**Searching among crystals of space group R3m for a crystal with a chosen band gap**

The question here is which of 10 crystals of space group R3m has a band gap of 4.6 eV, within 0.1 eV. The band gap is calculated for one candidate at a time with G0W0@r2SCAN in VASP. Structural relaxation was carried out earlier with HSE06, and the relaxed structures served as input for these calculations. Each candidate's mean atomic mass is already known and serves as a guide. The values are listed below.

```
candidate   mean atomic mass (u)
Ge3PbTe4                     117
MgAl4As4Se                    51
ZnAl4As4Se                    55
GePb3Te4                     151
AlBN2                         16
CaAl4As4Se                    53
SiC                           20
Ge2TeSe                       88
GaBAsP                        47
Al4HgAs4Se                    69
```

Among crystals of space group R3m, earlier results show that those with a higher mean atomic mass mostly have a smaller band gap. This guides the choice of the next candidate. The first candidate is GePb3Te4, whose band gap comes out as 0.9 eV. The result falls short of the target, so the search moves to SiC, whose mean atomic mass of 20 u is lower. It gives 2.9 eV. This is too low, so the next candidate should have a lower mean atomic mass. The choice is AlBN2, whose mean atomic mass is 16 u, and it gives 4.6 eV. This crystal satisfies the target within the tolerance, which ends the search after three runs.